This search determined the biaxial strain in the (001) plane at which the in-plane stress of YSc2InN4 (Pmm2) equalled 6.27 GPa within 0.80 GPa, using rSCAN in VASP 6.6.1. The available settings were limited to -2, -1, +1 and +2 %, and no runs were made at other values.

A first calculation at -2 % yielded -8.94 GPa. The value so far was too low. Since more stretching needs more tensile stress, the next run used -1 %, which gave -4.33 GPa. A linear estimate from the last two runs gave about +1.3 %, and the calculation was therefore made at +1 %, the nearest setting, yielding 4.15 GPa. The change was in the right direction but too small. A run further along, at +2 %, gave 8.02 GPa. The results for the neighbouring settings +1 % and +2 % lay on either side of 6.27 GPa, and both were outside the tolerance. The closest was 8.02 GPa, obtained with +2 %. Interpolating linearly between the two results gave about +1.5 % for the target.